The candidates are 16 point defects in crystals that contain germanium. The goal is a substitution energy of 6.2 eV, within 0.2 eV. Each candidate is calculated separately with LDA in VASP.

Earlier calculations provide the starting data. The table lists the distance to the site's neighbours for each candidate.

```
candidate,crystal structure,defect,mean distance to neighbours (Å)
GeO2,P4_2/mnm,"B-doped, cell of 24 atoms",1.962
Si3Ge3N8,P-6,"Ga-doped, cell of 28 atoms",1.868
Ge5Sn,P3m1,"In-doped, cell of 24 atoms",2.559
Si2Ge,P3m1,"Sb-doped, cell of 36 atoms",2.564
Mg2TiGeO6,R3,"Hf-doped, cell of 40 atoms",2.056
Ti4AlGeC2,P-6m2,"Si-doped, cell of 32 atoms",2.855
Ge2SiN4,Pm,"O-doped, cell of 28 atoms",1.879
Ge3Sn,R3m,"Si-doped, +0.5% biaxial strain in the (0001) plane, cell of 28 atoms",2.462
GeN2,Pa-3,"Se-doped, cell of 24 atoms",1.778
Si7Ge,R3m,"Al-doped, cell of 32 atoms",2.405
SiGe5,C2/m,"Ga-doped, cell of 24 atoms",2.405
SiGeO4,P-42_1m,"B-doped, cell of 24 atoms",1.936
W2Si3Ge,I4_1md,"Ga-doped, cell of 24 atoms",2.650
Si2GeO6,C2,"Ga-doped, cell of 36 atoms",1.806
SiGe2C,R3m,"Al-doped, cell of 28 atoms",2.342
Ge3TeSeS,P3m1,"In-doped, cell of 24 atoms",2.827
```

Among point defects in crystals that contain germanium, a larger distance to the site's neighbours mostly goes with a lower substitution energy. The search uses this to choose the next candidate.

The first candidate is B-doped SiGeO4. Its substitution energy comes out as 2.2 eV.

The result lies below the target. The search moves to a smaller distance to the site's neighbours. The next candidate is Se-doped GeN2, with 1.778 Å. It yields 6.2 eV.

The sought crystal has been found. No further candidates are checked.